I wanted to find, among 17 crystals that contain aluminium, one with a minimum direct gap of 4.263 eV give or take 0.200 eV. Each candidate was calculated in turn with r2SCAN in VASP. The structures were relaxed beforehand with PBE, not with the method used for these values. The mean atomic mass is already known for every candidate, as listed below.

| candidate | mean atomic mass (u) |
|---|---|
| Al2In3Sb3P2 (Imm2) | 82.57 |
| La2AlGaO6 (R-3) | 47.05 |
| Al8Sb3As2P3 (P3m1) | 51.49 |
| AlGaO3 (R3c) | 28.94 |
| Al4GaAs5 (R3m) | 55.23 |
| AlInP2 (P3m1) | 50.94 |
| AlIn2As3 (I-4m2) | 80.23 |
| Al5GaAs6 (Cm) | 54.51 |
| Al3Sb2P (I-4m2) | 59.24 |
| Sc3AlN4 (P-6m2) | 27.23 |
| LuScAl2O6 (R32) | 36.99 |
| Li3Al2GaO6 (P31m) | 20.04 |
| BaZrAl2O6 (Imm2) | 37.85 |
| AlBiO3 (C2/m) | 56.79 |
| AlPO4 (P6_3mc) | 20.33 |
| K2Al2SO3 (R-3m) | 26.53 |
| AlB2N3 (I-4m2) | 15.10 |

Among crystals that contain aluminium, a higher mean atomic mass has mostly gone with a smaller minimum direct gap in earlier results. I relied on that when picking candidates.

The first candidate is Sc3AlN4, and its minimum direct gap comes out as 2.119 eV. That is too low. The next candidate has a lower mean atomic mass. It is AlB2N3, at 15.10 u, and it gives 4.138 eV. So this crystal is the answer, after two runs.